This search looked for a crystal among 10 crystals of space group P-6m2 whose maximum zone-centre phonon frequency without LO shift was 457 cm⁻¹ to within 20 cm⁻¹. Each candidate was calculated separately with PBE in the unnamed plane-wave code. Earlier calculations had already given mean nearest-neighbour distance for every candidate. These values are listed below.

```
candidate    mean nearest-neighbour distance (Å)
Ti6GaPb                                    2.890
Mg2BrCl3                                   2.470
HfWSi2                                     2.618
SiGe3                                      2.439
Ga2InCuO4                                  1.998
Ti2Pb2P3Cl3                                2.642
LiY6Sc                                     3.438
Ge3C                                       2.132
LiY6In                                     3.390
Ba2AuPtAs2                                 2.864
```

For crystals of space group P-6m2, earlier results indicated that maximum zone-centre phonon frequency without LO shift mostly fell as mean nearest-neighbour distance rose, with a larger mean nearest-neighbour distance giving a lower maximum zone-centre phonon frequency without LO shift. Candidates were chosen accordingly.

The first calculation, for LiY6Sc, gave 265 cm⁻¹.

To bring the value up toward the target, Ti6GaPb was taken next for its smaller mean nearest-neighbour distance of 2.890 Å. The result was 267 cm⁻¹.

The value was too low. The search moved to a smaller mean nearest-neighbour distance with SiGe3 (2.439 Å), which gave 444 cm⁻¹.

Its result lay close enough to the target of 457 cm⁻¹, so this was the crystal that was looked for.